**A worked example: setting the density of states near the Fermi level of WO2 (P4_2/mnm) through the thickness of a film with (110) faces**

Our question concerns WO2 (P4_2/mnm): for which thickness of a film with (110) faces is its density of states near the Fermi level equal to 0.362 states/eV per atom, within a tolerance of 0.006 states/eV per atom? We answer it by calculation, using CP2K with PBE. Only the settings 3.5, 7, 10.5 and 14 Å are available for the calculations.

To begin with, we try 14 Å, and the result is 0.342 states/eV per atom. With the first run at an end of the range and its result too low, the remaining candidates lie on one side. 7 Å is run next and gives 0.424 states/eV per atom.

The runs at 7 Å and 14 Å lie on either side of the target. We therefore choose 10.5 Å, which lies between them, and obtain 0.358 states/eV per atom. The result meets the target of 0.362 states/eV per atom within the tolerance, and no further runs are needed.

For reference, every run from the preceding steps is collected in the following table, in the order of execution.

```
thickness (Å),DOS within 0.2 eV of the Fermi level (states/eV per atom)
14,0.342
7,0.424
10.5,0.358
```